Finding the strain along [1-100] under uniaxial stress that gives PI3 (R-3) a chosen volume per atom

For PI3 (R-3), I searched for the strain along [1-100] under uniaxial stress that gives a volume per atom of 39.504 Å³ within 0.020 Å³, using calculations with r2SCAN+D3(BJ) in GPAW 26.7.0. Runs were possible only at -1.5, -1, -0.5 and 0 %, so I had to choose from these values.

I began with a run at −1 %, which gave 39.309 Å³. Because stretching a crystal usually gives it more volume, and my value was too low, I tried −0.5 % next and obtained 39.405 Å³. I drew a straight line through my last two results, which crosses the target near +0.02 %. The nearest setting available was 0 %, giving 39.512 Å³. I reached the target at 0 % with a value of 39.512 Å³, after three runs.

All of the runs from this section are summarised below in the order they were made.

| strain (%) | volume per atom (Å³) |
|---|---|
| −1 | 39.309 |
| −0.5 | 39.405 |
| 0 | 39.512 |